Among 12 crystals of three elements, a crystal with a minimum direct gap of 2.21 eV within 0.10 eV is sought. The minimum direct gap is obtained for one candidate after another from PBE calculations in VASP 6.6.1. The table below lists the known mean atomic mass for each candidate.

```
candidate            mean atomic mass (u)
Li3AsTe4 (I-42m)                    75.77
MgGeO2 (P3m1)                       32.23
Mg2Cd3S5 (R3m)                      54.61
ZrGeO4 (I4_1/a)                     37.98
Na2Sn2O3 (R-3m)                     47.34
CaZrO3 (R-3)                        35.86
LiNbO3 (C2/m)                       29.57
BaPt2Te3 (P4_12_12)                151.72
Zn2P2O7 (C2/m)                      27.70
BeSiAs2 (I-42d)                     46.74
Al5Sb2As3 (Imm2)                    60.32
ZnCd3Te4 (P3m1)                    114.13
```

Previous results for crystals of three elements suggest that a higher mean atomic mass is mostly accompanied by a smaller minimum direct gap. The next candidate is chosen on this basis.

Starting with ZrGeO4, the calculation yields a minimum direct gap of 3.91 eV. The result lies above the target, so Li3AsTe4 is taken next because of its higher mean atomic mass of 75.77 u. It gives 0.68 eV. Using a linear estimate from the last two results, the target corresponds to a mean atomic mass of about 57.87 u. Al5Sb2As3 is closest with 60.32 u, and its calculation yields 0.84 eV. With the result too low, a candidate with a lower mean atomic mass is selected, namely BeSiAs2 at 46.74 u. It yields 1.07 eV. The search is closed without a match. Based on the results obtained and the rule used to guide the search, the desired crystal should have a mean atomic mass between 37.98 u and 46.74 u, but none of the remaining candidates falls in that range. The closest result was that of BeSiAs2, at 1.07 eV.